For Ti3Bi4O12 (I4/mmm), the pressure is sought at which the band gap equals 1.91 eV to within 0.01 eV. The runs were made in VASP with PBEsol. The choice of setting is confined to 0, 2.5, 5 and 7.5 GPa, as runs cannot be performed anywhere else.

A first run was made at 5 GPa, giving 1.84 eV. A second run at 0 GPa was needed, because the value was too low and one run alone gives no direction. It yielded 1.66 eV. Drawing a straight line through the last two results gives about 6.9 GPa for the target. At 7.5 GPa, the nearest setting available, 1.91 eV was found. As the target is reached within the tolerance, the search is stopped. Three runs were made in all.